Goal: a volume per atom of 12.5 Å³, within 1.0 Å³, among 11 crystals of two elements. Method: PBE in the unnamed code, applied to one candidate after another.

The candidates and their known mean atomic mass:

| candidate | structure | mean atomic mass (u) |
|---|---|---|
| Be2S | P-6m2 | 16.7 |
| V3Si2 | P-3m1 | 41.8 |
| BaTe | Imm2 | 132.5 |
| Cd2Te3 | Pm-3m | 121.5 |
| NbSi2 | P6_222 | 49.7 |
| B5As2 | Amm2 | 29.1 |
| KBr | Pmma | 59.5 |
| NaC3 | Cmcm | 14.8 |
| AlO2 | F-43m | 19.7 |
| WMo | Cmmm | 139.9 |
| RbBr | P2_1/m | 82.7 |

Earlier results for crystals of two elements show a trend. Those with a higher mean atomic mass mostly have a larger volume per atom. We use this to guide the choice.

We calculate Be2S first. Its volume per atom is 13.6 Å³. The last result is too high. So the next candidate has a lower mean atomic mass: NaC3, at 14.8 u. It gives 12.4 Å³. The target was 12.5 Å³. This crystal meets it, so the search stops here.